For Ta2O5 (C2/c), the mean nearest-neighbour distance is to reach 1.902 Å, within 0.001 Å. The strain along [100] under uniaxial stress needed for this is found with r2SCAN calculations in VASP 6.6.1. Runs are available only at 0, +0.75, +1.5 and +2.25 %.

A first run is made at 0 %. The result is 1.896 Å. The result so far is too low. Since stretching a crystal usually moves its atoms apart, the next setting is +0.75 %. It gives 1.899 Å. A straight line through the last two runs reaches the target at about +1.50 %. The nearest setting available is +1.5 %. It gives 1.902 Å. This is within the tolerance. The search ends here.